### Picking one of the crystals of space group R3 by its formation energy

The task: among 13 crystals of space group R3, find one whose formation energy is -1.33 eV/atom, within 0.10 eV/atom. We run PBEsol in VASP 6.6.1 for one crystal at a time.

From earlier calculations, each candidate has a known mean nearest-neighbour distance. The table collects them.

| candidate | mean nearest-neighbour distance (Å) |
|---|---|
| Ga5SbAs4P2 | 2.41 |
| Pt4As7N | 2.33 |
| ScTiRuBiO6 | 2.00 |
| Cd2Ge2N3Cl3 | 2.13 |
| ScGaBi2O6 | 2.06 |
| Sc3AlO6 | 1.97 |
| AlGa2InS6 | 2.40 |
| FeRuBi2O6 | 2.07 |
| SnSbPS6 | 2.33 |
| AlGaIn2S6 | 2.42 |
| AlFe3O6 | 1.89 |
| NaNb2CuO6 | 1.96 |
| GdAlGa2O6 | 1.95 |

Earlier results for crystals of space group R3 link the two properties: a larger mean nearest-neighbour distance mostly comes with a higher formation energy. This holds for crystals of space group R3, and we use it to guide the choice.

Our first calculation is for ScGaBi2O6. It gives -2.04 eV/atom. That is too low. So next we pick a crystal with a larger mean nearest-neighbour distance: Cd2Ge2N3Cl3, at 2.13 Å. It gives -0.25 eV/atom. From the last two results, a straight line points to a mean nearest-neighbour distance of roughly 2.09 Å. We take FeRuBi2O6, with 2.07 Å, as the closest. It gives -1.15 eV/atom. So far the results point to a window. The wanted crystal should have its mean nearest-neighbour distance between 2.06 Å and 2.07 Å. That follows from the data and from the rule we searched by. But no untried candidate sits in that window, so the search closes empty. Closest so far: FeRuBi2O6, with -1.15 eV/atom.